The task is to find the strain along [100] under uniaxial stress at which the maximum zone-centre phonon frequency without LO shift of BeO (P4_2/mnm) reaches 982.0 cm⁻¹, within 0.5 cm⁻¹. Calculations with LDA in VASP answer it. Only 0, +1.5, +3 and +4.5 % can be used. Other settings are not available for runs.

First run: at 0 %, the value is 988.5 cm⁻¹. The first run used the setting at one end of the range. Its value was too high. Only settings on one side remain. The next run uses +3 %. It gives 982.3 cm⁻¹. This is within the tolerance. The search ends.